# TiCo2Ni (P4/mmm): biaxial strain in the (100) plane needed for a given in-plane stress

At which biaxial strain in the (100) plane does TiCo2Ni (P4/mmm) have an in-plane stress of -3.506 GPa? Tolerance 0.500 GPa. Runs use PBEsol in VASP 6.6.1. The available settings are -1.6, -0.8, +0.8 and +1.6 %. Nothing in between can be run.

At -0.8 % the value is -2.221 GPa. So far the value is too high. We know that more stretching needs more tensile stress. That points to -1.6 %, which gives -4.652 GPa. The search ends here. The results for -1.6 % and -0.8 % bracket -3.506 GPa, but both miss the tolerance. -1.6 % comes closest with -4.652 GPa. A line through the two results hits -3.506 GPa near -1.22 %.